Among 10 crystals that contain chromium, we look for one with a maximum zone-centre phonon frequency without LO shift of 279 cm⁻¹, within 20 cm⁻¹. We calculate candidates one by one with PET-OMat-S in UPET 0.3.1. Earlier calculations give the mean nearest-neighbour distance of each candidate:

| candidate | structure | mean nearest-neighbour distance (Å) |
|---|---|---|
| VCr2WN2 | P4mm | 2.0196 |
| ZrHfCr3N5 | Imm2 | 2.1192 |
| NbCrSiC | R3m | 2.1931 |
| CrCuAsBr | R3m | 2.4120 |
| NbCrRu4N6 | P-3m1 | 2.0957 |
| La2CrAlO6 | R-3 | 2.0339 |
| CrMoO6 | P4/mmm | 1.8798 |
| Nb4Cr2C3 | P-3m1 | 2.1130 |
| CrNiC2O6 | R-3 | 1.4679 |
| CrFe2 | Fmmm | 2.4419 |

Earlier results on crystals that contain chromium point to a trend: where the mean nearest-neighbour distance is larger, the maximum zone-centre phonon frequency without LO shift is mostly lower. This trend guides the choice.

We begin the search with VCr2WN2 and obtain 621 cm⁻¹.

That is too high, so we turn to a crystal with a larger mean nearest-neighbour distance: CrCuAsBr, with 2.4120 Å. It gives 277 cm⁻¹.

With this crystal the search is complete after two runs, since it is the one we are looking for.